# Search over strain along [0001] under uniaxial stress for the wanted density of TaW2N3 (P-6m2)

We want the strain along [0001] under uniaxial stress at which the density of TaW2N3 (P-6m2) comes to 15.893 g/cm³, give or take 0.010 g/cm³, and we are finding it with PBEsol in VASP. For now, the set of settings we can run is limited to -1, 0, +1 and +2 %.

We started at -1 % and got 15.964 g/cm³. Our current value is too high, and stretching a crystal usually lowers its density. That tells us which side to search, so the next setting was 0 %, giving 15.894 g/cm³. That result falls inside the tolerance, which completes the search.